Searching films with (101) faces for a given work function

Among 11 films with (101) faces, one with a work function of 5.77 eV, within 0.04 eV, is wanted. Calculations with LDA in CP2K 2026.2 treat one candidate at a time. Earlier calculations give the mean nearest-neighbour distance of every candidate. These values are collected in the following table.

| candidate | crystal structure | film | mean nearest-neighbour distance (Å) |
|---|---|---|---|
| CoNiSi4(101) | P4/mmm | 9.2 Å | 2.271 |
| ScCo2Sn3(101) | – | 8 Å, Sc at the surface | 2.526 |
| Cu3SO2(101) | – | 8 Å, S at the surface | 1.934 |
| CuO(101) | – | 8 Å, O at the surface | 1.852 |
| ZrGeSb(101) | P4/nmm | 3.5 Å | 2.640 |
| Cu3SeO2(101) | – | 8 Å, Se at the surface | 1.958 |
| Co2Sn3Bi(101) | – | 8 Å, Bi at the surface | 2.582 |
| CoSn2(101) | – | 8 Å, Sn at the surface | 2.562 |
| TlNi2S2(101) | I4/mmm | 10.7 Å | 2.299 |
| Co2SiSn3(101) | – | 8 Å, Si at the surface | 2.427 |
| TlNi2TeS(101) | – | 7 Å, Te at the surface | 2.347 |

Among films with (101) faces, a larger mean nearest-neighbour distance has in earlier results mostly gone together with a smaller work function. The search draws on this tendency.

For Cu3SO2(101), the first candidate, the calculation yields 5.44 eV. The value lies below the target. A smaller mean nearest-neighbour distance is called for, and CuO(101), at 1.852 Å, gives 5.79 eV. This value is close enough to the target of 5.77 eV. The search among the crystals ends here.